We look for the crystal among 12 crystals with the zinc-blende structure whose minimum direct gap is 2.59 eV, within 0.30 eV, and calculate the minimum direct gap of one candidate at a time with B3PW91 in PySCF. The crystal structures rest on a relaxation with PBEsol, carried out before the present calculations. The following table gives the known mean atomic mass of all candidates.

<table>
<tr><th>candidate</th><th>mean atomic mass (u)</th></tr>
<tr><td>BN</td><td>12.4</td></tr>
<tr><td>AlP</td><td>29.0</td></tr>
<tr><td>GaSb</td><td>95.7</td></tr>
<tr><td>CdTe</td><td>120.0</td></tr>
<tr><td>HgS</td><td>116.3</td></tr>
<tr><td>CdS</td><td>72.2</td></tr>
<tr><td>GaAs</td><td>72.3</td></tr>
<tr><td>ZnTe</td><td>96.5</td></tr>
<tr><td>CsF</td><td>76.0</td></tr>
<tr><td>ZnS</td><td>48.7</td></tr>
<tr><td>BAs</td><td>42.9</td></tr>
<tr><td>CdSe</td><td>95.7</td></tr>
</table>

Earlier results indicate that, within crystals with the zinc-blende structure, the minimum direct gap is mostly smaller where the mean atomic mass is higher. This trend guides the selection. The first candidate is GaAs, and its minimum direct gap is 1.50 eV. Since the value is too low, the search moves to CdS, whose mean atomic mass is lower at 72.2 u. Its result is 2.34 eV. The search therefore ends with this crystal, after two runs.